GaAlN2 (Pm): adjusting biaxial strain in the (100) plane to reach a chosen band gap

We determine the biaxial strain in the (100) plane for which the band gap of GaAlN2 (Pm) equals 1.63 eV within 0.01 eV, and we do so by running PBEsol calculations in Quantum ESPRESSO. Our runs are limited to the settings -1.5, -0.75, 0, +0.75 and +1.5 %.

We start at 0 % and obtain 1.78 eV. This is too high, and one run does not show which way to move, so we make a second run at +0.75 %. It gives 1.72 eV. Drawing a straight line through the last two results, we place the target at about +1.88 %. At +1.5 %, the nearest setting we can use, the result is 1.63 eV. This meets the target of 1.63 eV within the tolerance, and the search finishes after three runs.